We look for the biaxial strain in the (001) plane that brings the density of TiGeO4 (P-42_1m) to 4.94 g/cm³ (tolerance 0.01 g/cm³), calculating with PBE in VASP. The available settings are -1.6, -0.8, 0, +0.8 and +1.6 %, and no others.

The first run, at 0 %, gives 4.99 g/cm³. We are too high at the moment. Since stretching a crystal usually lowers its density, +1.6 % is the sensible next step. It comes out at 4.88 g/cm³. The last two runs, joined by a straight line, point to about +0.73 %. So the next run is at +0.8 %, the nearest setting available, and it gives 4.93 g/cm³. That is within the tolerance, so the search stops here.